**Setting the volume per atom of Si7C (P-43m) by strain along [001] under uniaxial stress**

Calculations with PBE in VASP 6.6.1 were run to find the strain along [001] under uniaxial stress that brings the volume per atom of Si7C (P-43m) to 17.595 Å³, within 0.010 Å³. Runs are restricted to 0, +1, +2 and +3 %, and no intermediate settings can be computed.

At +2 %, the first run gives 17.683 Å³.
Because stretching a crystal usually gives it more volume, a value that is too high calls for a move toward +1 %. The run there gives 17.600 Å³.
This lies within the tolerance, and the search ends here.